Which of 11 crystals that contain titanium has a formation energy of −1.673 eV/atom within 0.100 eV/atom? The formation energy is calculated with PBE in CP2K 2026.2, one candidate at a time. Earlier calculations give the following values of volume per atom for the candidates.

| candidate | structure | volume per atom (Å³) |
|---|---|---|
| ZrHfTiGeO8 | I-4 | 10.8 |
| KLaZrTiO6 | P2/m | 13.3 |
| TiGe2SnO6 | R3m | 13.5 |
| TiTaNb2 | Pmmm | 17.9 |
| TiCo6Si6 | P6/mmm | 11.7 |
| Ti2TaVSi4Ge4 | C222 | 14.9 |
| Ti3Al5 | Pmmm | 16.1 |
| CaTi2PbO6 | P4mm | 13.3 |
| CaTiN2 | P-6m2 | 14.0 |
| TiSnSe2S2 | Cm | 24.6 |
| Hf2TiNbN4 | I-4m2 | 11.0 |

Previous results for crystals that contain titanium link a larger volume per atom mostly to a higher formation energy, and the choice is based on this. The search begins with TiCo6Si6, with a formation energy of −0.484 eV/atom. Being too high, the result calls for a smaller volume per atom. ZrHfTiGeO8, with 10.8 Å³, gives −2.902 eV/atom. From the last two results, a straight line suggests a volume per atom of about 11.3 Å³. Hf2TiNbN4, with 11.0 Å³, is nearest among the rest and gives −1.607 eV/atom. Hf2TiNbN4 meets the target with −1.607 eV/atom, after three runs.